### Candidates for a given effective electron mass among crystals that contain yttrium

It is to be found which of 11 crystals that contain yttrium reaches an effective electron mass of 0.37 mₑ to within 0.03 mₑ. For this, LDA calculations in GPAW 26.7.0 are run on one candidate at a time. The crystal structures had been relaxed with PBE before these calculations were made. Values of minimum direct gap from earlier calculations are given below for each candidate.

<table>
<tr><th>candidate</th><th>minimum direct gap (eV)</th></tr>
<tr><td>LaYAl2O6 (Imm2)</td><td>4.1</td></tr>
<tr><td>YScAl2O6 (P-3m1)</td><td>4.0</td></tr>
<tr><td>YGaIn2N4 (Cm)</td><td>0.5</td></tr>
<tr><td>YInN2 (R-3m)</td><td>1.7</td></tr>
<tr><td>YAl2InN4 (Pmm2)</td><td>0.5</td></tr>
<tr><td>LuYAl2O6 (P-3m1)</td><td>3.8</td></tr>
<tr><td>LaYAl2O6 (P-3m1)</td><td>3.5</td></tr>
<tr><td>Y2SiGeO7 (Cm)</td><td>4.2</td></tr>
<tr><td>CaYGaO4 (I4mm)</td><td>4.1</td></tr>
<tr><td>YAlO3 (R32)</td><td>4.1</td></tr>
<tr><td>LaYAl2O6 (R32)</td><td>4.5</td></tr>
</table>

In choosing candidates, use is made of earlier results for crystals that contain yttrium, in which a larger effective electron mass was mostly found where the minimum direct gap was larger.

1. A first calculation was made for YAl2InN4, giving 0.13 mₑ.
2. Since the result was too low, YInN2 was chosen next for its larger minimum direct gap of 1.7 eV. A value of 0.17 mₑ was obtained.
3. To bring the result up, a candidate with a larger minimum direct gap is needed. The next calculation is for LuYAl2O6, with a minimum direct gap of 3.8 eV, and gives 0.38 mₑ.

Since this crystal meets the target, it is taken as the result of the search, which required three runs.